**Tuning the strain normal to the plane of RbGa3 (I-4m2) by biaxial strain in the (100) plane**

Calculations with PBE, done in GPAW 26.7.0, are used to find the biaxial strain in the (100) plane at which the strain normal to the plane of RbGa3 (I-4m2) comes to −1.83 %, within a tolerance of 0.20 %. For reference, the available settings are -2.4, -1.2, +1.2 and +2.4 %, and no others.

The search starts at −1.2 %, with a result of 0.99 %. It is known that a crystal that is stretched in a plane usually gets thinner across it. With the current value too high, the next setting to try is +1.2 %, which yields −0.98 %. A linear estimate based on the two most recent runs points to about +2.2 %. Running at the nearest setting, +2.4 %, gives −1.91 %. After three runs, the answer is +2.4 %, where the value is −1.91 %, in agreement with the target of −1.83 %.